### Adjusting share of Sn replaced by In to obtain a given lattice parameter c for GeSn (Pmma)

Calculations with PET-OMat-S, run in UPET, are used to locate the share of Sn replaced by In at which the lattice parameter c of GeSn (Pmma) comes to 6.327 Å, with a tolerance of 0.010 Å. Calculations are available at 0, 6.25, 12.5 and 25 % and at no other settings.

At 0 %, the starting point, the result is 6.210 Å. The first run was placed at one end of the range of settings, and its result came out too low. Only settings on one side are left to try, so the search moves to 12.5 %, which gives 6.325 Å. With this result inside the tolerance, the search stops here, having taken two runs.